This entry searches 14 films that contain lanthanum for a density of states near the Fermi level of 1.91 states/eV per atom within 0.06 states/eV per atom. Each candidate is calculated in turn with PBEsol in SIESTA.

Earlier calculations provide the mean nearest-neighbour distance for all candidates, as shown here.

| candidate | crystal structure | film | mean nearest-neighbour distance (Å) |
|---|---|---|---|
| Ca2La3(0001) | – | 15 Å, Ca at the surface | 3.66 |
| LaAlGe(110) | I4_1md | 7.7 Å | 2.70 |
| LaScAg2(110) | – | 10 Å, La at the surface | 2.90 |
| BaSrLa2(11-20) | – | 8 Å, Ba at the surface | 3.68 |
| La3Ga4Pd2(10-11) | – | 9 Å, Pd at the surface | 2.68 |
| LaGa2(10-11) | – | 9 Å, Ga at the surface | 2.73 |
| La2ZnAu3(110) | – | 8 Å, Zn at the surface | 2.79 |
| La3Mg(111) | – | 9 Å, La at the surface | 3.49 |
| Ca3La2(110) | – | 10 Å, La at the surface | 3.73 |
| LaFe2BiP(101) | – | 7 Å, Bi at the surface | 2.43 |
| LaY(0001) | – | 12 Å, Y at the surface | 3.46 |
| SrLa(11-20) | – | 8 Å, Sr at the surface | 3.67 |
| La2Au3Pd(110) | – | 8 Å, Pd at the surface | 2.76 |
| SrLa3Si4(001) | – | 12 Å, Sr at the surface | 2.76 |

Earlier results for films that contain lanthanum show that those with a larger mean nearest-neighbour distance mostly have a higher density of states near the Fermi level. This trend guides the choice of candidates, and it applies only to films that contain lanthanum.

Starting with La2ZnAu3(110), the calculated density of states near the Fermi level is 0.72 states/eV per atom.

The result falls short of the target. Next is BaSrLa2(11-20), whose mean nearest-neighbour distance is larger at 3.68 Å, and it gives 1.89 states/eV per atom.

The value lies within the tolerance, so this crystal is the answer to the search.